Screening films with (11-20) faces by minimum direct gap

There are 11 films with (11-20) faces to choose from, and the aim is a minimum direct gap of 2.251 eV, within 0.100 eV. Each candidate's minimum direct gap is computed separately at the PBEsol level in VASP.

For each candidate the mean nearest-neighbour distance has been computed before, and the results are set out here.

```
candidate         crystal structure                   film  mean nearest-neighbour distance (Å)
MgCdS2(11-20)                  P3m1                  8.2 Å                                 2.42
Y3Al3S2O7(11-20)                  –  8 Å, S at the surface                                 1.99
Cd2HgTeS2(11-20)               P3m1                  6.4 Å                                 2.54
MgCd2O3(11-20)                 P3m1                  6.9 Å                                 2.02
BaCaF4(11-20)                  R-3m                  4.1 Å                                 2.30
CaAl2Si2(11-20)               P-3m1                  8.3 Å                                 2.57
GaP(11-20)                 wurtzite                  9.6 Å                                 2.33
AlGa2Sb2P(11-20)               P3m1                  4.2 Å                                 2.46
CaHfO2F2(11-20)                 R3m                  5.5 Å                                 2.05
AlGaAsP(11-20)                 P3m1                  9.8 Å                                 2.37
Hg2TeSe(11-20)                  R3m                  4.5 Å                                 2.63
```

The choice is guided by earlier results for films with (11-20) faces, in which the minimum direct gap is mostly smaller where the mean nearest-neighbour distance is larger. For AlGaAsP(11-20), the first crystal calculated, the minimum direct gap is 1.454 eV. To raise the result, a candidate with a smaller mean nearest-neighbour distance is needed, and BaCaF4(11-20) (2.30 Å) is calculated next, giving 5.892 eV. The two most recent results, taken as lying on a straight line, indicate a mean nearest-neighbour distance of approximately 2.36 Å. GaP(11-20), with 2.33 Å, is closest to this and yields 1.810 eV. No crystal meeting the target of 2.251 eV was found. On the basis of the results and of the rule by which candidates were chosen, its mean nearest-neighbour distance ought to lie between 2.30 Å and 2.33 Å. None of the untried candidates falls there, and the closest result, that of GaP(11-20), was 1.810 eV.